Which of these 10 crystals that contain lithium has a volume per atom of 11.9 Å³, within 0.5 Å³? I answered this with PBEsol calculations in the unnamed plane-wave code, one candidate after another. The mean atomic mass is already known for every candidate and is listed below.

```
candidate	mean atomic mass (u)
LiMgSb (P4/nmm)	51.0
Ca3Li3CdPb (R-3m)	57.6
LiNi8 (I4/mmm)	52.9
LiAsSe2 (R-3m)	60.0
LiAgGe (P6_3/mmc)	62.5
LiAgCl2 (R-3m)	46.4
LiAl2AgSe4 (I-4)	60.6
Li2TaNbN2Cl2 (P3m1)	48.3
Li3AlGa2O6 (C2/m)	23.6
LiNb2AgN3F3 (C2)	40.0
```

The choice is guided by earlier results for crystals that contain lithium, where a higher mean atomic mass has mostly come with a larger volume per atom.

My first calculation is for LiAsSe2. The result is 19.9 Å³.

That is too high, so I take a crystal with a lower mean atomic mass: LiNb2AgN3F3, with 40.0 u. It gives 12.9 Å³.

The result is too high. Next is Li3AlGa2O6, whose mean atomic mass is lower at 23.6 u, and it gives 8.6 Å³.

This entry ends the search. Judging by the computed values and the rule I followed, the target crystal would need a mean atomic mass from 23.6 u to 40.0 u. I could not find an untried candidate within those bounds. Of all results, LiNb2AgN3F3's 12.9 Å³ was the closest.